At which biaxial strain in the (10-10) plane does the volume per atom of Zr3Al3C5 (P6_3/mmc) reach 11.484 Å³, within 0.040 Å³? We answer this with PBEsol calculations in GPAW 26.7.0. The settings available for the runs are -4.5, -3, -1.5 and 0 %, and no others.

The search opens with a run at 0 %, which gives 12.017 Å³. The value so far is too high. Since stretching a crystal usually gives it more volume, we move to −3 %, which gives 11.491 Å³. The value lies within the tolerance of the target, so no further runs are needed.